I looked for a crystal among 11 crystals of three elements with a maximum zone-centre phonon frequency without LO shift of 655.2 cm⁻¹ within 20.0 cm⁻¹, calculating one candidate at a time with SevenNet-0 in SevenNet.

The candidates and their known mean atomic masses are as follows.

| candidate | structure | mean atomic mass (u) |
|---|---|---|
| NaAlO2 | R-3m | 20.49 |
| TiSe2O6 | P2_1/c | 33.53 |
| Mg5Cu2O7 | C2/m | 25.76 |
| AlIn2Bi3 | P3m1 | 147.26 |
| NiPd3Si8 | Pm-3m | 50.22 |
| Ti3CN2 | P-3m1 | 30.60 |
| TaNbO4 | Pmn2_1 | 56.31 |
| SrRuO3 | P4/mbm | 47.34 |
| TaNb4Ru5 | C2/m | 105.79 |
| Mg5Cu2O7 | I4/mmm | 25.76 |
| Sc2Ge2Te5 | Cm | 97.02 |

In earlier results for crystals of three elements, the maximum zone-centre phonon frequency without LO shift was mostly lower where the mean atomic mass was higher. I took this as the guide for the search.

1. The search begins with Ti3CN2, whose maximum zone-centre phonon frequency without LO shift is 628.5 cm⁻¹.
2. Too low. I moved to a lower mean atomic mass with Mg5Cu2O7 (C2/m) (25.76 u), which gives 484.2 cm⁻¹.
3. Against the rule of thumb, Mg5Cu2O7 (C2/m) moved the value away from the target. The mean atomic mass evidently does not decide alone. I continued from there. Since the value is too low, the next choice is NaAlO2, whose mean atomic mass is lower at 20.49 u. The result is 657.8 cm⁻¹.

That meets the target of 655.2 cm⁻¹, and the search stops after three runs.